The aim was to find the biaxial strain in the (0001) plane at which AlGaO3 (R3c) attained a minimum direct gap of 4.1 eV within 0.1 eV. Calculations were performed with LDA in VASP. Only the settings 0, +1.2, +2.4 and +3.6 % were available for the calculations.

We started at 0 % and obtained 4.3 eV.

With the first result too high at an end of the available range, all remaining candidates lay on a single side. +1.2 % was tried next and gave 4.1 eV.

With this value within the tolerance, the search ended.